# A search over the biaxial strain in the (10-10) plane for a desired volume per atom in Zn2TeSe (P3m1)

This section seeks the biaxial strain in the (10-10) plane for which Zn2TeSe (P3m1) attains a volume per atom of 26.89 Å³, allowing a deviation of 0.07 Å³. The volume per atom is calculated with PBE using VASP 6.6.1. Runs were possible at -2, -1, 0, +1 and +2 % only, and the discussion below is confined to these settings.

Beginning at 0 %, the first run returns 26.56 Å³. At +2 %, the calculation gives 27.24 Å³. This setting was selected because the preceding value was too low and because stretching a crystal usually gives it more volume. Linear estimation from the two latest runs suggests a setting of about +1.0 %. The nearest available choice, +1 %, is calculated next and yields 26.89 Å³. This lies within the tolerance, and the search therefore ends after three runs.

All calculations discussed in this section are summarised below in chronological order.

| strain (%) | volume per atom (Å³) |
|---|---|
| 0 | 26.56 |
| 2 | 27.24 |
| 1 | 26.89 |